Among 13 crystals that contain selenium, I wanted to find one with a minimum direct gap of 1.7 eV, allowing 0.1 eV. Rather than calculating all of them, I computed the minimum direct gap with LAK in VASP 6.6.1 for one candidate after another. Before these calculations, I relaxed the structures with a different method, PBE. The candidates and their known mean atomic masses are as follows.

```
candidate            mean atomic mass (u)
BaSeO4 (Pnma)                          47
Zn2TeSe (P-4m2)                        84
LiInTeSe (P3m1)                        82
Bi2Se3 (Pnma)                         131
In2CdSe4 (I-42m)                       94
Mg4Te2SeS (R3m)                        58
SrPSe3 (P2_1/c)                        71
Mg3ZnSe2S2 (I4/mmm)                    45
Pb4Te2SeS (P2/m)                      149
Pb6SeS5 (C2/m)                        124
Be3Cd3Se5S (P3m1)                      66
Pb2SeS (R-3m)                         131
AlGa2InSe6 (R3)                        76
```

Among crystals that contain selenium, a higher mean atomic mass has mostly gone together with a smaller minimum direct gap in earlier results, and I let this guide my choice.

For Mg4Te2SeS, the first candidate, I obtain 2.4 eV. Since the value exceeds the target, the next candidate should have a higher mean atomic mass. I chose LiInTeSe (82 u) and obtained 1.4 eV. A linear estimate from the last two results places the target near a mean atomic mass of 75 u. The closest remaining candidate is AlGa2InSe6 (76 u), which gives 0.4 eV. Against the tendency I had assumed, AlGa2InSe6 moves the value away from the target. This shows that the mean atomic mass does not determine everything. The search continues. Since the value falls short of the target, the next candidate should have a lower mean atomic mass. I chose Be3Cd3Se5S (66 u) and obtained 1.8 eV. With this, I have found the crystal sought. The search took four runs.